The goal is a mean nearest-neighbour distance of 2.068 Å for GaInO3 (R32), within 0.002 Å. We vary the biaxial strain in the (0001) plane and calculate each setting with PET-OMat-S in UPET 0.3.1. We can run the calculations only at -2.4, -1.2, 0, +1.2 and +2.4 %.

Our first run uses 0 % and returns 2.058 Å. The current value is too low. Physics tells us that stretching a crystal usually moves its atoms apart. On that basis we pick +2.4 % next and get 2.080 Å.

The linear estimate from the last two runs points to about +1.1 %, so we run the nearest setting, +1.2 %, and get 2.068 Å. This meets the target of 2.068 Å within the tolerance, which ends the search after three runs.

All runs from this page appear in the following table in the order in which they were made.

```json
[
  {"strain (%)": 0, "mean nearest-neighbour distance (Å)": 2.058},
  {"strain (%)": 2.4, "mean nearest-neighbour distance (Å)": 2.080},
  {"strain (%)": 1.2, "mean nearest-neighbour distance (Å)": 2.068}
]
```